The question here concerns BaCaMg4As4 (P2/m): for what biaxial strain in the (001) plane is its band gap equal to 0.92 eV, within 0.01 eV? I address it with PBEsol, as implemented in VASP 6.6.1. Calculations are available only at the following settings: -2.4, -1.6, -0.8 and 0 %.

At -0.8 %, the starting point, the result is 0.98 eV. This is too high. Since one run does not tell me in which direction to move, I made a second run at 0 %, which gives 1.04 eV.

From the last two runs, a linear estimate puts the target at roughly -1.60 %. At -1.6 %, the nearest available setting, the result is 0.91 eV. With this result inside the tolerance, no further runs are needed. The search took three runs.

Every run mentioned above is listed in the next table, in the sequence in which I carried them out.

<table>
<tr><th>strain (%)</th><th>band gap (eV)</th></tr>
<tr><td>-0.8</td><td>0.98</td></tr>
<tr><td>0</td><td>1.04</td></tr>
<tr><td>-1.6</td><td>0.91</td></tr>
</table>